The aim here is a density of 11.956 g/cm³ for ZrW2MoN4 (P2/m), accurate to 0.004 g/cm³, and the setting to vary is the strain along [100] under uniaxial stress. All runs use SevenNet-0 in SevenNet. The calculations are limited to a fixed set of settings, namely -0.8, 0, +0.8 and +1.6 %, and no values in between are available.

The first calculation is done at +1.6 %. It gives 11.903 g/cm³. The value so far is too low. Since stretching a crystal usually lowers its density, the next setting should lie on the side this indicates, and so we take +0.8 %, which gives 11.932 g/cm³. If we draw a straight line through the last two points, it meets the target near +0.14 %. We take 0 %, the closest setting we have, and obtain 11.959 g/cm³. This meets the target: at 0 % the value is 11.959 g/cm³, after three runs in all.

The following table gathers the runs from the preceding steps, kept in their original order.

```
strain (%)  density (g/cm³)
1.6                  11.903
0.8                  11.932
0                    11.959
```